A substitution energy of 4.3 eV, to within 0.3 eV, is wanted from among 8 point defects in crystals that contain zirconium. The substitution energy is worked out in the unnamed code with LDA, one crystal at a time. From earlier calculations, the candidates have the following values of change in volume per atom.

| candidate | crystal structure | defect | change in volume (%) |
|---|---|---|---|
| ZrGeO4 | F222 | As-doped, +1.5% biaxial strain in the (110) plane, cell of 30 atoms | 5.3 |
| ZrHfAs3Se | Cmm2 | P-doped, +3% biaxial strain in the (110) plane, cell of 24 atoms | −0.3 |
| ZrNi5 | F-43m | Cu-doped, cell of 24 atoms | 0.3 |
| ZrHfC | Pmn2_1 | W-doped, cell of 24 atoms | −1.8 |
| ZrHf2Ti2N5 | R3m | Ta-doped, cell of 40 atoms | −0.7 |
| Zr2NbMoN4 | Pmm2 | Pb-doped, cell of 32 atoms | 2.8 |
| ZrSiGe2O8 | C2/m | Bi-doped, cell of 48 atoms | 1.2 |
| ZrTi2Pb3O9 | Cm | N-doped, cell of 30 atoms | 0.2 |

Earlier results for point defects in crystals that contain zirconium show that those with a larger change in volume per atom mostly have a higher substitution energy. This guides the choice here, though the rule is drawn from point defects in crystals that contain zirconium only.

For P-doped ZrHfAs3Se, the first candidate, the substitution energy is 0.0 eV. Too low. The next candidate should have a larger change in volume per atom, so Pb-doped Zr2NbMoN4 (2.8 %) is tried. It gives 4.4 eV. That result meets the target of 4.3 eV, and the search stops after two runs.